We look for the pressure that brings the lattice parameter a of ZnPbSeS (P3m1) to 4.125 Å, within 0.010 Å, calculating each setting with PET-OMat-S in UPET. Only the settings 0, 2, 4 and 6 GPa are available, so the search is limited to these values.

The first run, at 4 GPa, gives 3.987 Å.
The current value is too low. From physics, pressure usually shortens the lattice parameters. That points us to 0 GPa, and the run gives 4.131 Å.
That is within the tolerance, and the search ends after two runs.